Picking a crystal by Young's modulus among crystals of two elements

The goal is a Young's modulus of 73.09 GPa, within 2.00 GPa. There are 9 crystals of two elements to choose from, and each is calculated with PBE+D3(BJ) in VASP only when needed. Known from earlier calculations, the mean nearest-neighbour distance of each candidate is given in the following table.

| candidate | structure | mean nearest-neighbour distance (Å) |
|---|---|---|
| WO2 | R3m | 2.051 |
| TiS3 | P2_1/m | 2.247 |
| PI3 | R-3 | 2.539 |
| ZrO2 | CdI2 type | 2.118 |
| PdTe2 | CdI2 type | 2.710 |
| BeTe | wurtzite | 2.416 |
| SrH2 | fluorite | 2.515 |
| WSe2 | P6_3/mmc | 2.536 |
| ZrTe2 | Pa-3 | 2.903 |

Among crystals of two elements, earlier results show that a larger mean nearest-neighbour distance mostly goes with a lower Young's modulus. We use this to choose the next candidate.

1. The first candidate is WSe2, with a Young's modulus of 107.09 GPa.
2. That is too high, so the next candidate should have a larger mean nearest-neighbour distance: PdTe2, with 2.710 Å. It gives 83.25 GPa.
3. Too high. A larger mean nearest-neighbour distance is needed, so ZrTe2 (2.903 Å) is next, giving 54.79 GPa.

After three runs, the search stops without a match. The results so far and the rule behind the search say that the wanted crystal should have a mean nearest-neighbour distance between 2.710 Å and 2.903 Å. None of the untried candidates falls in that range. The closest result was that of PdTe2, with 83.25 GPa.